Which of 12 crystals that contain gallium has a transverse speed of sound of 2.479 km/s, within 0.100 km/s? The transverse speed of sound is calculated with SevenNet-l3i5 in SevenNet 0.13.0, one candidate at a time. For every candidate, the mean atomic mass is already available:

| candidate | structure | mean atomic mass (u) |
|---|---|---|
| CaGaO | P4/nmm | 42 |
| MgGaIn2 | I-4m2 | 81 |
| AlGa6N7 | C2/m | 39 |
| Al2GaIn2P5 | R3m | 51 |
| GaNiAgPd | Cm | 86 |
| YGa2InO6 | R3 | 44 |
| AlGa2InSbAs3 | Cm | 78 |
| Ga4SbAsP2 | Pmm2 | 67 |
| Ga2CuAuSe4 | I-4 | 89 |
| Sc4GaN5 | I4/mmm | 32 |
| Sc2AlGaN4 | Pm | 30 |
| Ti3GaN2 | P6_3/mmc | 40 |

Among crystals that contain gallium, earlier results show that a higher mean atomic mass mostly goes with a lower transverse speed of sound. We use this to choose the next candidate.

Starting with AlGa6N7, the result is 3.813 km/s. With the value above the target, Al2GaIn2P5 is chosen for its higher mean atomic mass of 51 u. It yields 3.130 km/s. From a linear estimate based on the last two results, the target lies near a mean atomic mass of 62 u. We take Ga4SbAsP2 (67 u) and get 2.546 km/s. Since the result lies within the tolerance, the search is over and this crystal is the one sought.